Among 14 crystals of space group P4/nmm that contain nitrogen, one with a density of 6.278 g/cm³ (tolerance 0.300 g/cm³) is sought. Each candidate is calculated in turn at the PET-OMat-S level in UPET.

The following table lists the candidates with their mean atomic masses, which are known beforehand.

| candidate | mean atomic mass (u) |
|---|---|
| NbMoN | 67.6 |
| NbCr2WN2 | 68.1 |
| LaVBN | 53.7 |
| La2BiN | 125.2 |
| ScAlN2 | 25.0 |
| TaVN | 82.0 |
| TaCrN | 82.3 |
| RuWN | 99.6 |
| TaAlN | 74.0 |
| ScInN2 | 46.9 |
| ScGaN2 | 35.7 |
| Zr2CN | 52.1 |
| TaMoN | 97.0 |
| CrWN | 83.3 |

In earlier results for crystals of space group P4/nmm that contain nitrogen, mean atomic mass and density mostly increase together. Candidates are chosen accordingly.

The first candidate is CrWN. Its density comes out as 12.866 g/cm³. The result exceeds the target. The next candidate has a lower mean atomic mass: ScAlN2 (25.0 u), which gives 4.084 g/cm³. From a straight line through the two most recent results, the target lies at a mean atomic mass of about 39.6 u. The next run is therefore ScGaN2 (mean atomic mass 35.7 u), giving 5.500 g/cm³. Fitting a straight line to the last two points, the target corresponds to a mean atomic mass near 41.6 u. ScInN2, at 46.9 u, is the nearest candidate left and yields 6.338 g/cm³. This meets the target of 6.278 g/cm³, so the search ends with this crystal after four runs.